The question is which of 9 crystals of space group Cmc2_1 has a maximum zone-centre phonon frequency without LO shift within 10.00 cm⁻¹ of 434.79 cm⁻¹. Calculations with MACE-MPA-0 in MACE are made for one candidate after another.

The bulk modulus of each candidate is known from earlier calculations. The following table lists these values.

| candidate | bulk modulus (GPa) |
|---|---|
| ZrHf3Si4 | 157.42 |
| ZrMo2N3 | 283.23 |
| BaCa2P2 | 40.32 |
| ZrTa3Si4 | 179.04 |
| ZrTi3Si4 | 143.79 |
| Sc2NbO5 | 146.67 |
| Sr2YInSe5 | 35.16 |
| RbKTe3 | 12.62 |
| Al3As2P | 85.69 |

The choice of candidates rests on earlier results for crystals of space group Cmc2_1. In these, the maximum zone-centre phonon frequency without LO shift is mostly higher where the bulk modulus is higher.

1. Beginning with Sr2YInSe5, the calculated maximum zone-centre phonon frequency without LO shift is 250.56 cm⁻¹.
2. A result that is too low calls for a higher bulk modulus. The candidate ZrTi3Si4 has 143.79 GPa. It yields 437.66 cm⁻¹.

This crystal is therefore the one that was sought.